## Picking one of the films that contain tin by its ionisation energy

Our question: which of 14 films that contain tin has an ionisation energy of 4.0 eV, within 0.1 eV? We calculate the ionisation energy for one candidate at a time, with r2SCAN in VASP. Each candidate's band gap is known from earlier calculations. The table lists them.

| candidate | crystal structure | film | band gap (eV) |
|---|---|---|---|
| GeSn2Te2Se(11-20) | P3m1 | 6.4 Å | 0.70 |
| CdSnO3(11-20) | R-3 | 11.0 Å | 1.59 |
| Cs2SnBr6(111) | Fm-3m | 18.7 Å | 1.95 |
| Si4GeSn(010) | Imm2 | 18.0 Å, H-capped | 0.60 |
| Si5Sn(11-20) | P3m1 | 6.0 Å, H-capped | 1.70 |
| GeSn(110) | zinc blende | 10.8 Å, H-capped | 0.77 |
| CdSnPbTe3(11-20) | P3m1 | 8.8 Å | 0.78 |
| SnPbO3(110) | Cmcm | 6.2 Å | 2.15 |
| GeSn4Te4Se(11-20) | R3m | 6.5 Å | 0.66 |
| SnC(110) | zinc blende | 9.0 Å, H-capped | 2.05 |
| SrAlSnH(11-20) | P3m1 | 6.7 Å | 0.25 |
| MgSnAs2(110) | I-42d | 6.5 Å | 0.70 |
| Sn3Te2Se(11-20) | P-3m1 | 8.7 Å | 0.84 |
| SiSn(10-10) | wurtzite | 7.3 Å, H-capped | 1.19 |

We can use a trend seen in films that contain tin. Those with a larger band gap mostly have a higher ionisation energy. Our first calculation is for GeSn2Te2Se(11-20). It gives 4.9 eV. Since the value exceeds the target, the next candidate should have a smaller band gap. This is Si4GeSn(010), at 0.60 eV, which yields 4.2 eV. Too high, so the next pick has a smaller band gap. That is SrAlSnH(11-20), at 0.25 eV, and it comes out at 4.1 eV. That is our crystal. In total we made three runs.